We want the biaxial strain in its plane at which ScSbSe3 (single layer) has a mean nearest-neighbour distance of 2.776 Å. A deviation of up to 0.001 Å is acceptable. The calculations use LAK in VASP 6.6.1. Only the settings -0.8, 0, +0.8 and +1.6 % are open to us.

We begin at 0 %. The result is 2.760 Å.
So far the value is too low. We know that stretching a crystal usually moves its atoms apart. The search therefore moves to +1.6 %. The result is 2.776 Å.
The target was 2.776 Å. This result lies within the tolerance, so we stop after two runs.